This search finds the pressure for which the maximum atomic spin moment of HfVCu2O4 (P4/mmm) equals 2.027 μB within 0.007 μB. Calculations: PBEsol, VASP. Calculations exist for 0, 4, 8 and 16 GPa and for no other settings.

We start at 0 GPa. The result is 2.086 μB. After a first run at the end of the range that came out too high, only one direction is left. 4 GPa gives 2.061 μB. From the last two runs, a straight line hits the target at roughly 9.4 GPa. At 8 GPa, the closest setting, the result is 2.039 μB. Still short of the target. We go on to 16 GPa, which gives 2.006 μB. Between 8 GPa and 16 GPa there is no further setting to try. Their results enclose the target of 2.027 μB, yet neither meets the tolerance. The best is 8 GPa, at 2.039 μB. A linear estimate puts the target at about 10.9 GPa.